### Pressure as a means of adjusting the band gap of KI (NiAs type)

Calculations with r2SCAN in Quantum ESPRESSO 7.5 were used to find the pressure at which KI (NiAs type) has a band gap of 4.661 eV, within 0.020 eV. The crystal structures had been relaxed beforehand with a different method, PBE. The calculations are limited to 0, 1, 2 and 3 GPa.

The initial run at 0 GPa resulted in 4.374 eV. At the end of the range, the first run fell short of the target. This leaves only settings on one side as candidates. We therefore turn to 1 GPa. It gives 4.542 eV. A straight line through the last two runs reaches the target at about 1.7 GPa. The nearest available setting is 2 GPa, which gave 4.669 eV. The target of 4.661 eV was met at 2 GPa, with 4.669 eV, after three runs.